A search among crystals with the half-Heusler structure for a crystal with a given elastic constant C44

Among 12 crystals with the half-Heusler structure, we seek one whose elastic constant C44 equals 28 GPa within 3 GPa. The elastic constant C44 is computed with PBE in VASP 6.6.1, for a single candidate per run. Previous calculations provide the formation energy of all candidates, and we summarise them in the table that follows.

```
candidate  formation energy (eV/atom)
KInSn                         -0.0745
PdMoSi                         0.2837
MgCuSb                        -0.2795
CoPdSi                        -0.3910
MnPtAs                        -0.2878
AlInCu                        -0.0267
TiFeP                         -0.7038
HfPtGe                        -0.9725
NiMoSi                         0.0213
ScPtSb                        -1.1641
DyPtBi                        -0.9427
PtMoSi                         0.0583
```

The choice is guided by earlier results for crystals with the half-Heusler structure. In those, crystals with a higher formation energy mostly show a lower elastic constant C44.

The first calculation, for TiFeP, gives 77 GPa. We are above the target and go to a higher formation energy: the calculation for PdMoSi, with a formation energy of 0.2837 eV/atom, yields 16 GPa. From a linear estimate through the two most recent results, the target should lie at a formation energy of about 0.0894 eV/atom. The next candidate is PtMoSi, with 0.0583 eV/atom, and it gives 10 GPa. The result for PtMoSi moved away from the target, against the rule of thumb. So the formation energy is not all that counts. We continue the search. Since we are below the target, we move to a lower formation energy. MnPtAs, at -0.2878 eV/atom, gives 26 GPa. Hence this crystal is the one we set out to find, and the search ends.